The question is at which share of Zn replaced by Mg the lattice parameter a of ZnO (rock salt) reaches 4.2979 Å, within 0.0030 Å. I answered it with PBE calculations in VASP 6.6.1. The only settings I can do runs at are 0, 25, 50 and 75 %.

I started at 25 % and got 4.3183 Å. That is too high, and one run doesn't tell me which way to go, so I made a second run at 0 %. It gives 4.3385 Å. Linearly, the last two runs point to about 50 %. I used 50 %, the nearest available setting, which comes out at 4.2964 Å. That meets the target: at 50 % I get 4.2964 Å, after three runs in total.